At what biaxial strain in the (0001) plane does the mean nearest-neighbour distance of Si3Ge2C (P3m1) reach 2.1578 Å, to within 0.0010 Å? We answer this with calculations using PBEsol in GPAW 26.7.0. The set of available settings is limited to 0, +0.75, +1.5 and +2.25 %.

The first run, at 0 %, gives 2.1521 Å. The value so far is too low. Since stretching a crystal usually moves its atoms apart, the next setting should be +0.75 %, which gives 2.1581 Å. As this falls within the tolerance, we stop the search, having made two runs in total. Interpolated between the runs, the value of exactly 2.1578 Å lies at about +0.712 %.